For Sr2PdO3 (Immm), we look for the biaxial strain in the (100) plane at which the mean nearest-neighbour distance equals 2.144 Å within a tolerance of 0.003 Å. The answer is found by running r2SCAN calculations in VASP at several settings. The settings available for runs are -1.5, -0.75, 0, +0.75 and +1.5 %, and each run uses exactly one of them.

The search begins at +1.5 %, where the result is 2.210 Å.

The result up to here was too high. Given that stretching a crystal usually moves its atoms apart, the appropriate next setting was +0.75 %, and it gave 2.193 Å.

A straight line through the last two runs reaches the target at about -1.41 %. The nearest available setting is -1.5 %, and the run there gives 2.144 Å.

The result falls within the tolerance around the target 2.144 Å, which ended the search after three runs.